Which of 8 crystals of space group P-1 that contain oxygen has an effective hole mass of 3.013 mₑ, within 0.040 mₑ? The effective hole mass is calculated for one candidate at a time with mBJ in VASP. All structures used here were relaxed beforehand with r2SCAN.

As a starting point, the table below gives the band gap of each candidate, taken from earlier calculations.

```
candidate	band gap (eV)
ZrHfSn2O8	4.18
ZrSi2GeO8	4.16
La4LuSc3O12	4.18
Al2SiO5	7.65
Si2GeSnO8	4.20
CaCd3C4O12	5.90
HfSi2GeO8	4.65
TiSi2GeO8	3.13
```

Among crystals of space group P-1 that contain oxygen, a larger band gap has mostly gone together with a larger effective hole mass in earlier results, and the choice of candidates is guided by this. Starting with La4LuSc3O12, we obtain an effective hole mass of 1.764 mₑ. The value falls short of the target, so we turn to a larger band gap and calculate CaCd3C4O12 (5.90 eV), which yields 3.040 mₑ. With this result, the crystal sought has been found, after two runs in total.